Which of 15 crystals that contain calcium has a Debye temperature of 407.37 K (tolerance 10.00 K)? Candidates are evaluated sequentially with PET-MAD-S 1.6 in UPET 0.3.1. Previously calculated volumes per atom for all candidates are as follows.

```
candidate    structure  volume per atom (Å³)
Ca2Bi           I4/mmm                32.875
CaPbF4          P4/mmm                15.423
Ca2Cu2AsP        P-6m2                19.075
CaPb2P2          P-3m1                27.833
CaAg2S2          P-3m1                20.853
Sr3CaHg2Sn2      P-4m2                30.961
Ca3La3Pb2         R-3m                32.725
Ca4SO3           Pm-3m                16.510
Ca2Cl3F         Pmn2_1                21.386
CaGe6N8           Imm2                13.703
Ca3LaSn2         P-3m1                30.565
Ca2Li2AsP         Pmm2                20.586
Sr3CaS4          Pm-3m                26.616
CaCd         CsCl type                27.680
CaZnCu4           Cmmm                15.119
```

Among crystals that contain calcium, previous calculations indicate that those with a larger volume per atom mostly have a lower Debye temperature, which is used to select the next candidate.

Initial candidate: Sr3CaHg2Sn2, with 231.53 K. The result is too low. Next is a crystal with a smaller volume per atom: CaAg2S2, with 20.853 Å³. It gives 250.61 K. The value falls short of the target. CaGe6N8, whose volume per atom is smaller at 13.703 Å³, is calculated next. It gives 488.23 K. A linear estimate in volume per atom gives about 16.136 Å³. The best match left is Ca4SO3 (16.510 Å³), with 604.34 K. The value for Ca4SO3 does not follow the expected dependence on volume per atom. The search proceeds with the remaining candidates. Since the result is too high, the next candidate has a larger volume per atom. Ca2Li2AsP, with 20.586 Å³, gives 406.57 K. Ca2Li2AsP meets the target with 406.57 K (target 407.37 K), after five runs.